Finding the right pressure for a chosen lattice parameter c in Ge2As2Te5 (P-3m1)

Calculations with rev-vdW-DF2, run in Quantum ESPRESSO 7.5, are used here to find the pressure that brings the lattice parameter c of Ge2As2Te5 (P-3m1) to 16.2717 Å within 0.0400 Å. The calculations can only be run at a fixed set of settings: 0, 1.5, 3 and 6 GPa.

The first run, at 0 GPa, gives 16.6367 Å. The result so far is too high, and physics points the way: pressure usually shortens the lattice parameters. Moving accordingly to 1.5 GPa gives 16.3778 Å. That was a move in the right direction, only too short. A run further on, at 3 GPa, yields 16.1940 Å. Neither 1.5 GPa nor 3 GPa lands within the tolerance, although these neighbouring settings give results on either side of 16.2717 Å. The nearer one is 3 GPa, with 16.1940 Å. Interpolating in a straight line, the target would be reached at about 2.4 GPa.